At which biaxial strain in its plane does the electron affinity of Zr2Hf2Se3S5 (single layer) come to 5.30 eV, within 0.01 eV? We find out with PBE in CP2K. The runs exist for -1.5, 0, +1.5 and +3 %, and for no other settings.

The search starts at 0 %, with a result of 5.33 eV.
Too high. To find the direction we need a second point. At -1.5 % the result is 5.38 eV.
Fit a straight line to the last two points. It predicts the target at about +0.9 %. At +1.5 %, the nearest setting, we obtain 5.29 eV.
That is close enough to 5.30 eV, and we stop here after three runs.